Our aim is to tune the strain along [100] under uniaxial stress until the volume per atom of TiPt7Si5Ge3 (Pm) equals 16.06 Å³ within 0.01 Å³, with every step computed using PET-OMat-S in UPET 0.3.1. The calculations, however, can only be carried out at 0, +0.75, +1.5 and +2.25 %, and at no other settings.

The first run, at 0 %, gives 16.00 Å³. The result up to this point is too low. It is known that stretching a crystal usually gives it more volume, so the setting has to be shifted accordingly, and with +1.5 % the calculation gives 16.07 Å³. The result is close enough to the target value of 16.06 Å³ to fall within the tolerance, and the search is complete after two runs. By interpolating between the results, we estimate that 16.06 Å³ exactly would correspond to about +1.286 %.